The target is a formation energy of -0.19 eV/atom for Ga5AsP4 (I-4), within 0.01 eV/atom. We calculate with PBE in VASP to locate the share of P replaced by Sb that gives it. Runs are available at 0, 25, 50, 75 and 100 % and at no other setting.

We start at 0 % and obtain -0.41 eV/atom. The opening run at the edge of the range returns a value below the target. That leaves settings on one side only, and 25 % comes next, with a result of -0.33 eV/atom. The last two runs define a straight line that hits the target at about 69 %. We calculate at the nearest available setting, 75 %, which gives -0.23 eV/atom. A straight line through the two latest points meets the target near 95 %. At 100 %, the closest available setting, we obtain -0.19 eV/atom. This meets the target: at 100 %, the value is -0.19 eV/atom, after four runs in total.